Target: a volume per atom of 25.12 Å³ for SiGe4Sn3 (P3m1), within 0.05 Å³. Setting varied: biaxial strain in the (11-20) plane. Method: PET-OMAD-S+D3(BJ) in UPET. Only the settings -3.6, -2.4, -1.2 and 0 % can be used here, so any value in between has to be judged from these runs.

Run 1 is at 0 % and yields 25.82 Å³. The current value is too high, and stretching a crystal usually gives it more volume. This points to -2.4 % as the next setting. The run gives 25.14 Å³. This is acceptably close to the target of 25.12 Å³, so the search is complete.